This search looks for a longitudinal speed of sound of 4.321 km/s, within 0.100 km/s, among 12 crystals that contain copper. Each candidate is calculated in turn, using PET-OMat-S in UPET.

The mean atomic mass is already known for each candidate:

| candidate | mean atomic mass (u) |
|---|---|
| In2Ni3Cu3 (Pmm2) | 75 |
| ZrZnCu2Se4 (Aem2) | 75 |
| Mn3CuAg2 (P3m1) | 74 |
| Al4NiCu3 (R3) | 45 |
| Cu2WSnO6 (R-3) | 53 |
| Al2NiCu4Ag (R3m) | 59 |
| Co5Cu3 (P-6m2) | 61 |
| AlNi2Cu3O6 (C2/m) | 36 |
| CdCuGe2P4 (I-4) | 56 |
| CoCu3Ag (I4mm) | 71 |
| Cu2AuBi3 (P-3m1) | 159 |
| Cu2AgIr (P2/m) | 107 |

The choice follows a trend seen in earlier results for crystals that contain copper. When the mean atomic mass is higher, the longitudinal speed of sound is mostly lower.

The first candidate is Cu2AuBi3. Its longitudinal speed of sound comes out as 2.828 km/s. Too low. We pick a candidate with a lower mean atomic mass, Cu2AgIr (107 u). The result is 4.335 km/s. The search is complete. This is the crystal it was looking for.